## Finding the biaxial strain in the (001) plane at which YNiSb (half-Heusler) reaches a target minimum direct gap

At which biaxial strain in the (001) plane does the minimum direct gap of YNiSb (half-Heusler) reach 1.259 eV, within 0.002 eV? This question is answered by calculations with revTPSS in VASP 6.6.1. The crystal structures had been relaxed with PBEsol before these calculations. Runs are available at -3.6, -2.4, -1.2 and 0 % and at no other settings.

At -2.4 %, the calculation yields 1.214 eV. This lies below the target. A second run at -1.2 % is needed to establish the direction, and it gives 1.252 eV. The value moved toward the target without reaching it. Continuing in the same direction, 0 % gives 1.258 eV. This result lies within the tolerance of the target, and the search ends here.